**Finding the share of Se replaced by Te that gives HfSn2Se6 (single layer) a wanted density of states near the Fermi level**

Question: at what share of Se replaced by Te is the density of states near the Fermi level of HfSn2Se6 (single layer) equal to 0.28 states/eV per atom, within 0.01 states/eV per atom? Method: PBEsol calculations with Quantum ESPRESSO 7.5. The choice is limited to 16.7, 50, 83.3 and 100 %, the only settings at which runs can be made.

The first run, at 16.7 %, gives 0.20 states/eV per atom. The first result, taken at an end of the range, was too low. That leaves settings on one side only, so we go on with 83.3 %, which yields 0.34 states/eV per atom. A straight line through the last two runs reaches the target at about 55 %. The nearest available setting is 50 %, which gives 0.28 states/eV per atom. This is within the tolerance, so the search stops here.